The share of Si replaced by Ge required for a chosen lattice parameter c in SiC (wurtzite)

At which share of Si replaced by Ge does the lattice parameter c of SiC (wurtzite) come to 5.1462 Å, to within 0.0100 Å? We answer this question with LDA calculations in GPAW. The search is restricted to the settings at which runs can be performed, namely 0, 16.7, 50, 83.3 and 100 %.

The calculation at 16.7 %, our starting point, gives 5.0668 Å. This value is too low. One run alone cannot show which way to go, so we next calculate at 0 %, with the result 5.0238 Å. From a linear estimate based on the last two runs, the target should be reached at about 48 %. The run at 50 %, the nearest possible setting, gives 5.1494 Å. The result is within the tolerance, so the target of 5.1462 Å is met and no further runs are needed.

The following table gathers the runs just described, arranged in the order in which they were performed.

| share replaced (%) | c (Å) |
|---|---|
| 16.7 | 5.0668 |
| 0 | 5.0238 |
| 50 | 5.1494 |